### Finding the pressure that gives Ga4As3P (P3m1) a chosen minimum direct gap

The question is which pressure brings the minimum direct gap of Ga4As3P (P3m1) to 0.649 eV, within 0.020 eV. Runs with PBE in CP2K are used to find it. The search is restricted to 0, 1.5, 3, 4.5 and 6 GPa, since runs are possible at these settings alone.

The initial setting is 6 GPa. It gives 0.719 eV.

The first run was made at an extreme setting. Its result was too high. This left only the settings on one side as candidates. The next choice was 3 GPa, which gave 0.587 eV.

Following a straight line through the two latest results, the target should lie near 4.4 GPa. The run is made at 4.5 GPa and yields 0.656 eV.

The target was 0.649 eV, and this result lies within the tolerance. The search therefore ends.